Finding a crystal with a chosen minimum direct gap among crystals of space group Cm

The task is to find, among 9 crystals of space group Cm, one with a minimum direct gap of 2.074 eV (within 0.060 eV). Candidates are calculated one by one using revPBE in Quantum ESPRESSO. The structures come from an earlier relaxation with PBEsol. For guidance, here is the known mean atomic mass of each candidate.

| candidate | mean atomic mass (u) |
|---|---|
| Sc3Al3In2N8 | 34.8 |
| Ga5InN6 | 45.6 |
| SnSeS | 76.6 |
| GaInN2 | 53.1 |
| YGa5N6 | 43.5 |
| AlGaIn2As4 | 78.3 |
| AlGaIn2P4 | 56.3 |
| KAgCl2 | 54.5 |
| YScGaN3 | 40.9 |

We can use a trend seen before in crystals of space group Cm: a higher mean atomic mass mostly comes with a smaller minimum direct gap. It points to the next candidate.

First up is GaInN2, with a minimum direct gap of 0.568 eV. The result is too low. We move to Sc3Al3In2N8, whose mean atomic mass is lower at 34.8 u, and get 2.058 eV. That fits the target of 2.074 eV. The crystal is found after two runs.